The biaxial strain in the (001) plane at which the density of states near the Fermi level of NiPtRu2 (P4mm) attains 1.167 states/eV per atom, to within 0.010 states/eV per atom, is to be determined. For this purpose, calculations are carried out with PBE using VASP. The settings open to calculation are restricted to -2.4, -1.2, 0, +1.2 and +2.4 %.

A value of 1.254 states/eV per atom results from the first run, at 0 %. The value obtained is too high. To establish which way to go, a further run is carried out at +1.2 %, which yields 1.309 states/eV per atom. If the last two runs are joined by a straight line, the target is reached at about -1.9 %. The nearest setting that can be used is -2.4 %, where the value is 1.166 states/eV per atom. At -2.4 %, a value of 1.166 states/eV per atom is obtained, which meets the target. In all, three runs were required.